Target: a minimum direct gap of 1.71 eV within 0.09 eV, among 13 crystals that contain zinc. Each candidate is calculated in turn with r2SCAN+D3(BJ) in GPAW. Geometries come from a relaxation with r2SCAN. Each candidate with its mean atomic mass, known beforehand:

```
candidate     structure  mean atomic mass (u)
Zn3HgTe4           P3m1                 113.4
ZnCd4HgTe6           Pm                 123.4
MgZn2SeS2          P3m1                  49.7
ZnCdHgSe3          P3m1                 102.5
ZnCdHgTe3          P3m1                 126.9
Li6ZnS4          P6_3mc                  21.4
K6ZnS4           P6_3mc                  38.9
ZnSe        zinc blende                  72.2
Mg2Zn3O5           Imm2                  32.5
ZnCdHgS3           P3m1                  79.1
ZnAlAsS             R3m                  49.8
Mg3ZnSe4          P-43m                  56.8
ZnInAsTe            R3m                  95.7
```

In earlier results for crystals that contain zinc, mean atomic masses and minimum direct gaps mostly move in opposite directions: a higher mean atomic mass usually means a smaller minimum direct gap. This guides the choice.

1. First candidate: ZnInAsTe, 0.61 eV.
2. Below the target, so a lower mean atomic mass is tried next. Mg3ZnSe4, at 56.8 u, gives 2.82 eV.
3. By a straight line through the last two results, the target lies near a mean atomic mass of 76.3 u. ZnCdHgS3, at 79.1 u, comes nearest and gives 0.94 eV.
4. Linear estimate: mean atomic mass of about 70.0 u. Closest remaining candidate ZnSe (72.2 u) gives 1.88 eV.

Search ended without a match after four runs. The results so far and the search rule place the wanted mean atomic mass between 72.2 u and 79.1 u, but no untried candidate falls in that range. Closest result: ZnSe, with 1.88 eV.